**Adjustment of biaxial strain in the (0001) plane to reach a specified mean nearest-neighbour distance for Se (P3_121)**

The biaxial strain in the (0001) plane at which the mean nearest-neighbour distance of Se (P3_121) reaches 2.445 Å, within 0.001 Å, is determined from PBE+D3(BJ) calculations performed with GPAW 26.7.0. The search was confined to the discrete settings -0.75, 0, +0.75 and +1.5 %.

At -0.75 %, a value of 2.449 Å is obtained. The value from the first run at an extreme setting was found to be too high, which left settings on one side only. +0.75 % was taken next and gave 2.441 Å.

From a straight line through the two most recent results, the target is expected at about 0.00 %. At 0 %, the nearest available setting, 2.445 Å is obtained. The target of 2.445 Å is thus met within the tolerance, and no further runs were required.

The runs are summarized below in chronological order.

| strain (%) | mean nearest-neighbour distance (Å) |
|---|---|
| -0.75 | 2.449 |
| 0.75 | 2.441 |
| 0 | 2.445 |